### The ionisation energy of films that contain fluorine: locating a target value

This example searches among 11 films that contain fluorine. The goal is an ionisation energy of 5.72 eV, within 0.10 eV. Each run calculates one candidate with PBE in GPAW 26.7.0.

Start with what is known. Earlier calculations give the following mean nearest-neighbour distances for the candidates.

```
candidate       crystal structure    film  mean nearest-neighbour distance (Å)
RbAlF4(100)                P4/mbm   5.2 Å                                1.961
CsNaF2(11-20)                R-3m   3.8 Å                                2.356
Pb2ClOF(110)                 Cmme  10.6 Å                                2.406
Rb2SnF6(10-10)              P-3m1  16.1 Å                                2.215
K2SiF6(110)                 Fm-3m  11.7 Å                                1.971
ZnF2(110)                  rutile   6.8 Å                                1.991
Sr2NF(11-20)                 R-3m   7.6 Å                                2.445
CaMgF4(010)                  Cmmm  14.3 Å                                2.072
Cs2ScInF6(110)              Fm-3m  10.0 Å                                2.287
CoNiF4(010)                  Cmmm  10.0 Å                                2.010
SrF2(111)                fluorite  13.5 Å                                2.524
```

To choose, we look at earlier results for films that contain fluorine. There, a lower ionisation energy mostly goes with a larger mean nearest-neighbour distance.

For RbAlF4(100), the first candidate, we get 7.42 eV. Too high. We move to a larger mean nearest-neighbour distance and choose Rb2SnF6(10-10) (2.215 Å). This gives 7.41 eV. The result lies above the target. So we turn to Pb2ClOF(110), which has a larger mean nearest-neighbour distance of 2.406 Å. Its value is 5.64 eV. The search ends here, since this crystal is the one we looked for.